We search 12 crystals of space group R-3 for a mean nearest-neighbour distance of 2.6004 Å, within 0.0400 Å, running PBE in VASP 6.6.1 for one candidate at a time. The mean atomic masses of all candidates are available beforehand and listed here:

| candidate | mean atomic mass (u) |
|---|---|
| La2SnPbO6 | 70.0 |
| Ga2O3 | 37.5 |
| CdHgC2O6 | 43.3 |
| Ba2TaAsS6 | 72.3 |
| KTaO3 | 53.6 |
| Na2MgSi2O6 | 20.2 |
| LiAsF6 | 24.5 |
| LiRuF6 | 27.7 |
| CaLi3MnAs3 | 42.6 |
| LuAl3O6 | 35.2 |
| CdFe2Sb2P6O24 | 29.6 |
| Ba2TaSbS6 | 77.0 |

Earlier results for crystals of space group R-3 show that those with a higher mean atomic mass mostly have a larger mean nearest-neighbour distance. We use this to guide the choice.

For LuAl3O6, the first crystal calculated, the mean nearest-neighbour distance is 1.9189 Å.

That's too low, so next is a crystal with a higher mean atomic mass: La2SnPbO6, at 70.0 u. It gives 2.2069 Å.

The result is below the target, which points to a crystal with a higher mean atomic mass. For Ba2TaSbS6, with a mean atomic mass of 77.0 u, the value obtained is 2.6184 Å.

That matches the target within the tolerance. This crystal is the one we were looking for.